Finding the biaxial strain in the plane normal to [001] that gives MgSe (rock salt) the wanted shortest interatomic distance

At which biaxial strain in the plane normal to [001] does the shortest interatomic distance of MgSe (rock salt) reach 2.695 Å, within 0.004 Å? We answer this with r2SCAN calculations in the unnamed plane-wave code. We can run the calculations only at -3, -2.5, -2, -1.5, -1, -0.5 and 0 %.

The first run, at 0 %, gives 2.736 Å. With the value too high, we turn to −0.5 %, because stretching a crystal usually moves its atoms apart. This run gives 2.723 Å. A straight line through the last two runs reaches the target at about −1.58 %. The nearest available setting is −1.5 %, which gives 2.695 Å. The run at −1.5 % gives 2.695 Å and so meets the target of 2.695 Å.